## NbRu3O8 (Cmmm): choosing the pressure to reach a target density

Using PBE in GPAW, we look for the pressure at which the density of NbRu3O8 (Cmmm) equals 6.68 g/cm³ to within 0.01 g/cm³. Keep in mind that calculations can be run only at 0, 2, 4 and 6 GPa, so the answer has to be one of these settings.

We start at 0 GPa and obtain 6.63 g/cm³.

The result so far is too low, and pressure raises the density. On that basis the search continues with 2 GPa, which returns 6.68 g/cm³. With this result inside the tolerance, the search is complete. It took two runs in total.